# Screening crystals of space group P1 that contain phosphorus for a given band gap

Candidates: 11 crystals of space group P1 that contain phosphorus. Wanted: a band gap of 1.42 eV, allowing 0.10 eV. Each is calculated in turn with PBEsol in VASP.

Candidates with their known mean atomic mass:

| candidate | mean atomic mass (u) |
|---|---|
| Al5InAs2P4 | 43.6 |
| Al4GaAs2P3 | 42.0 |
| AlGa2As2P | 57.9 |
| Ga5InAs2P4 | 61.4 |
| Zn2Ge2SbAsP2 | 66.8 |
| PtSn3P2 | 102.2 |
| Si2Bi3PO14 | 46.9 |
| Ga4SbAs2P | 72.7 |
| MnIrB2P2 | 55.1 |
| Si2As3PO14 | 26.8 |
| GaInP2N4O2 | 33.5 |

For crystals of space group P1 that contain phosphorus, a higher mean atomic mass has mostly gone with a smaller band gap in earlier results. This guides the choice here.

1. The first crystal calculated is Ga5InAs2P4, giving 0.90 eV.
2. That is below the target. Moved to a lower mean atomic mass with MnIrB2P2, at 55.1 u. Result: 0.00 eV.
3. MnIrB2P2 breaks the rule of thumb, moving away from the target. So the mean atomic mass does not settle the matter by itself. Carrying on. Result below target. Next candidate Si2As3PO14, whose mean atomic mass of 26.8 u is lower. It gives 2.69 eV.
4. Linear estimate from the last two results: target near a mean atomic mass of 40.2 u. Closest remaining candidate is Al4GaAs2P3 (42.0 u). Result: 1.38 eV.

This is the crystal sought (target 1.42 eV). Search stopped after four runs.